Among 11 crystals of space group F-43m, we look for one that reaches a formation energy of -2.208 eV/atom, within 0.100 eV/atom, calculating each candidate with PBEsol in Quantum ESPRESSO 7.5.

Earlier calculations provide the following values of the mean nearest-neighbour distance for the candidates.

```
candidate,mean nearest-neighbour distance (Å)
GaNi4CuSe8,2.40
NaCaHfNbO6,2.15
InCd2Ag,2.99
SrLiZrNbO6,2.16
Li2InPt,2.72
CsRbInAgCl6,2.77
TiCo4W,2.44
Co2AgSn,2.66
Li5PO,2.05
BaSO4,1.74
BaSiSO6,1.84
```

Among crystals of space group F-43m, a larger mean nearest-neighbour distance mostly goes with a higher formation energy, as earlier results show. The search uses this to choose its candidates.

The search starts with Li5PO, whose formation energy comes out as -0.780 eV/atom. A smaller mean nearest-neighbour distance should bring the value down, so we try BaSO4 (1.74 Å) and find -2.214 eV/atom. This value meets the target of -2.208 eV/atom, so the search has found its crystal.